Using VASP and PBEsol, a series of runs was performed on MgAg3 (Cu3Au type) to locate the biaxial strain in the (001) plane at which its density equals 8.443 g/cm³ within 0.004 g/cm³. Runs can be carried out at 0, +0.5, +1 and +1.5 % and at no other settings.

A first calculation at 0 % gives a value of 8.511 g/cm³.

The result up to this point is too high. Given that stretching a crystal usually lowers its density, the setting +0.5 % is taken next, and it gives 8.474 g/cm³.

A straight line through the last two runs reaches the target at about +0.92 %. The nearest available setting, +1 %, gives 8.444 g/cm³.

The result is within the tolerance, so no further runs are needed. The search required three runs in total.